Using SCAN in GPAW, we determined the pressure required for the band gap of Na2LiS3 (Amm2) to equal 0.723 eV within 0.020 eV. Prior to these calculations, all structures were relaxed with PBE. Runs are available at 0, 1.5, 3 and 4.5 GPa and at no other settings.

The search started at 0 GPa, where the value obtained was 0.953 eV. An extreme setting was used for the first run, and its value exceeded the target. The remaining candidates therefore all lay to one side of it. Moving to 1.5 GPa gave 0.832 eV. A linear estimate based on the last two runs places the target near 2.9 GPa. We therefore calculated at 3 GPa, the closest available setting, and obtained 0.719 eV. The result is within the tolerance, and no further runs were needed. In total the search took three runs.